We searched for the strain along [0001] under uniaxial stress that brought the transverse strain of Si11Ge3 (R3m) to -0.21 %, to within 0.02 %, using Tersoff calculations in LAMMPS 22 Jul 2025. Only a fixed set of settings was available for the simulations: -1, -0.5, +0.5 and +1 %.

A first calculation at +0.5 % yielded -0.10 %. The value so far was too high. Since a crystal that is stretched in one direction usually shrinks across it, the next run used +1 %, which gave -0.20 %. That was close enough to -0.21 %, and the search ended after two runs.